# The strain normal to the plane of GeBiSb3Te7 (P3m1) as a function of biaxial strain in the (0001) plane

We searched for the biaxial strain in the (0001) plane that brought the strain normal to the plane of GeBiSb3Te7 (P3m1) to −1.641 %, to within 0.200 %, using r2SCAN+rVV10 calculations in VASP 6.6.1. Only a fixed set of settings was available for the simulations: -1.5, -0.75, +0.75 and +1.5 %.

The initial run was made at +0.75 % and gave −0.854 %. With the current value too high, the search drew on a basic fact: a crystal that is stretched in a plane usually gets thinner across it. Following it, the next run was made at +1.5 % and gave −1.665 %.

With that, the target of −1.641 % was met, and the search stopped. The runs, interpolated, placed exactly −1.641 % near +1.478 %.